Finding the biaxial strain in the (0001) plane that gives SiGeSn2 (R3m) a chosen mean nearest-neighbour distance

At which biaxial strain in the (0001) plane does the mean nearest-neighbour distance of SiGeSn2 (R3m) come to 2.658 Å? The tolerance is 0.001 Å. To answer this, I ran PBE calculations in Quantum ESPRESSO. Results can be computed for 0, +1.2, +2.4 and +3.6 %, but not for any other setting.

At 0 %, the first run gives 2.646 Å. So far the result is too low. Since stretching a crystal usually moves its atoms apart, the next setting should be +2.4 %. The run with +2.4 % gives 2.666 Å. Following a straight line through the last two points, the target lies near +1.4 %. The next run is therefore at +1.2 %. It gives 2.658 Å. This result is within the tolerance of the target. The search ends here.